Which of the crystals of three elements has the band gap we want

Among 9 crystals of three elements, is there one whose band gap comes to 2.05 eV, within 0.10 eV? The band gap of each candidate is worked out in turn, using HSE06 in the unnamed code. The structures used here come from an earlier relaxation with PBEsol, a different method from the one used for the values. The candidates and their known values of mean atomic mass are these:

| candidate | mean atomic mass (u) |
|---|---|
| La5As4P (Immm) | 103 |
| SrRuO3 (Imma) | 47 |
| TaAlO4 (Pbcn) | 45 |
| TiSnO4 (Cmmm) | 38 |
| HfWO5 (Pmc2_1) | 63 |
| Y2ReO5 (P4/n) | 56 |
| Al2Ga3As5 (R3m) | 64 |
| Hf3VN4 (Cmmm) | 80 |
| In2AsP (R3m) | 84 |

Among crystals of three elements, a higher mean atomic mass has usually gone together with a smaller band gap. That pattern steers the search. For In2AsP, the first crystal calculated, the band gap is 0.82 eV. That is too low, so the next candidate should have a lower mean atomic mass: HfWO5, with 63 u. It gives 1.90 eV. The result falls short, pointing to a crystal with a lower mean atomic mass. We take Y2ReO5, at 56 u, and obtain 1.98 eV. With that result, the search has found its crystal, after three runs.